For Mo2C (CdI2 type) we ask which biaxial strain in the (10-10) plane gives a Fermi velocity of 6.54 ×10⁵ m/s within 0.02 ×10⁵ m/s. The answer comes from a series of r2SCAN calculations carried out in VASP. We can only run the calculation at the following settings: -1.5, -0.75, 0, +0.75 and +1.5 %.

The first run, at +1.5 %, gives 6.26 ×10⁵ m/s. The first run used a setting at one end of the range, and its value came out too low. That leaves only settings on one side, so the next run uses 0 %, which gives 6.50 ×10⁵ m/s.

We keep going the same way, to -0.75 %, and obtain 6.60 ×10⁵ m/s. Neither -0.75 % nor 0 % comes within the tolerance, although the target of 6.54 ×10⁵ m/s lies between their results. The closest is 0 %, with 6.50 ×10⁵ m/s. A straight line between the two results reaches 6.54 ×10⁵ m/s at about -0.30 %.